# What share of Se replaced by S gives Se (Pm-3m) the wanted volume per atom

I search for the share of Se replaced by S that gives Se (Pm-3m) a volume per atom of 17.68 Å³ (tolerance 0.30 Å³), calculating with PBEsol in ABINIT 10.8.3. Runs are possible at 0, 25, 50, 75 and 100 % only, so I have to work with those points.

The first setting I try is 100 %. Result: 16.47 Å³. Result of the first run too low, and that run used the extreme setting at its end of the range. So I can only move one way. 75 % gives 17.80 Å³.

That is inside the tolerance, and I need no further runs. By interpolation between runs, I put the exact crossing of 17.68 Å³ at about 77.3 %.